### Search among crystals of space group Imm2 that contain nitrogen for a target band gap

Calculations with LDA in CP2K 2026.2 were run on 12 crystals of space group Imm2 that contain nitrogen, one at a time, to find one whose band gap reached 1.20 eV within 0.10 eV. Known from previous calculations, the formation energy of the candidates was as follows.

| candidate | formation energy (eV/atom) |
|---|---|
| GaIn4N5 | −0.29 |
| Sc2GaIn2N5 | −0.96 |
| Sc2AlIn2N5 | −1.18 |
| Al3PN2 | −1.20 |
| Bi3N5 | 1.13 |
| B3PN2 | −0.81 |
| Al3P2N | −0.85 |
| GaB3As2N2 | 0.07 |
| P3N5 | −0.66 |
| InB3N4 | −0.34 |
| Sc2Al2GaN5 | −1.61 |
| Sc3AlN4 | −2.04 |

For crystals of space group Imm2 that contain nitrogen, earlier results showed formation energy and band gap moving in opposite directions: where the formation energy was higher, the band gap was mostly smaller. The candidates were chosen accordingly. The first crystal calculated was Al3P2N, with a result of 0.24 eV. Result too low. Moved to a lower formation energy with Sc2Al2GaN5 (−1.61 eV/atom): 2.46 eV. Linear estimate from the last two results: target at a formation energy of about −1.18 eV/atom. Closest remaining candidate was Sc2AlIn2N5 (−1.18 eV/atom). Result: 1.39 eV. To bring the value down toward the target, a higher formation energy was tried: Sc2GaIn2N5, at −0.96 eV/atom, which gave 1.15 eV. That matched the target of 1.20 eV within the tolerance, and the search among crystals stopped here.